## Tuning the mean nearest-neighbour distance of BaCaNb2O6 (P4/mmm) by biaxial strain in the (001) plane

The question for this entry: at which biaxial strain in the (001) plane does the mean nearest-neighbour distance of BaCaNb2O6 (P4/mmm) reach 2.143 Å, within 0.004 Å? We answer it with PBEsol calculations in VASP 6.6.1. Calculations can be done at -4.5, -3, -1.5 and 0 %, and at no other setting.

At 0 % the result is 2.165 Å. Our last value was too high, and since stretching a crystal usually moves its atoms apart, we know where to look next. The run at -3 % gives 2.134 Å.

A straight line through the last two runs reaches the target at about -2.1 %. The nearest setting we can use is -1.5 %, and it gives 2.155 Å. We stop here with no setting that works. The results for -3 % and -1.5 % lie on either side of 2.143 Å, and these two settings are next to each other, so there is nothing in between to try. Neither is within the tolerance. The closest is -3 %, giving 2.134 Å, and a straight line between the two results crosses the target at about -2.4 %.